At which biaxial strain in the (11-20) plane does the density of ZnHgSeS (P3m1) reach 6.65 g/cm³, within 0.01 g/cm³? I answer this with Stillinger-Weber calculations in LAMMPS 22 Jul 2025. My calculations cover -1, -0.5, 0, +0.5 and +1 % and nothing else.

My first run is at +1 % and yields 6.53 g/cm³.

The value so far is too low. Since stretching a crystal usually lowers its density, I moved to +0.5 %, which gave 6.55 g/cm³.

That moved in the right direction but fell short, so the next run is at 0 %, further on, with 6.58 g/cm³.

Drawing a straight line through the last two results, I expect the target at about -1.17 %. At -1 %, the nearest setting, I get 6.65 g/cm³.

That is close enough to the target of 6.65 g/cm³, and the search ends here.